On the biaxial strain in the (0001) plane required for a given volume per atom of GaN (wurtzite)

For GaN (wurtzite), the biaxial strain in the (0001) plane is sought at which the volume per atom comes to 11.232 Å³, within 0.030 Å³. Each run is a calculation with PBEsol in ABINIT 10.8.3. The set of settings at which calculations were possible is limited to -2.25, -1.5, -0.75 and 0 %.

Calculated at -0.75 %, the value is 11.289 Å³. At this stage the result is too high. It is known that stretching a crystal usually gives it more volume, and the search therefore moves to -2.25 %. This setting gives 11.030 Å³. Between -2.25 % and -0.75 % the value passes through the target. A calculation at -1.5 %, inside this range, gives 11.159 Å³. Between the adjacent settings -1.5 % and -0.75 % the result passes the target of 11.232 Å³, but neither lies within the tolerance. The nearest result is that of -0.75 %, namely 11.289 Å³. By linear interpolation, the target would be reached at about -1.08 %.